Finding the biaxial strain in the (0001) plane that gives AlGa2As2N (P3m1) a chosen strain normal to the plane

Using PET-OMAD-S in UPET 0.3.1, we look for the biaxial strain in the (0001) plane that brings the strain normal to the plane of AlGa2As2N (P3m1) to 0.439 %, within 0.080 %. The runs can only be made at the following settings: -1.5, -0.75, +0.75 and +1.5 %.

We start at +1.5 %. This gives −0.774 %. We know that a crystal that is stretched in a plane usually gets thinner across it. With the current value too low, this points to +0.75 % as the next setting, which gives −0.408 %. A linear estimate from the last two runs puts the target near −0.99 %. The nearest setting we can use is −0.75 %. It gives 0.423 %. That is close enough to 0.439 %, and no further runs are needed.